Task: among 9 crystals that contain indium, find one with a phonon-limited resistivity at 300 K of 8.67 μΩ cm, within 1.00 μΩ cm. The phonon-limited resistivity at 300 K is calculated one candidate at a time with PBEsol in the unnamed code. The Drude plasma energy of every candidate is known from earlier calculations and listed below.

```
candidate	structure	Drude plasma energy (eV)
In3CoNi2	Cmmm	4.466
In2Ag	antifluorite	8.004
InNi2Cu	P4/mmm	4.426
In2Ni2SnSb	P-4m2	4.839
SrMg2InGe	I4mm	4.152
Ti2InN	R3m	3.239
Sc3InB	Pm-3m	2.596
In3NiCu	P3m1	5.682
ScInCu2	Heusler	4.931
```

Among crystals that contain indium, those with a higher Drude plasma energy mostly have a lower phonon-limited resistivity at 300 K, according to earlier results. The choice follows that.

Starting with Ti2InN gives 32.52 μΩ cm. The last result is above the target, so the search moves to a higher Drude plasma energy. InNi2Cu, with 4.426 eV, gives 7.49 μΩ cm. Too low. A crystal with a lower Drude plasma energy comes next: SrMg2InGe, at 4.152 eV. It gives 17.00 μΩ cm. In total, three runs were made. Following the rule that guided the search, the results point to a Drude plasma energy between 4.152 eV and 4.426 eV. No untried candidate has a Drude plasma energy there. The closest one was InNi2Cu, at 7.49 μΩ cm. This ends the search without a match.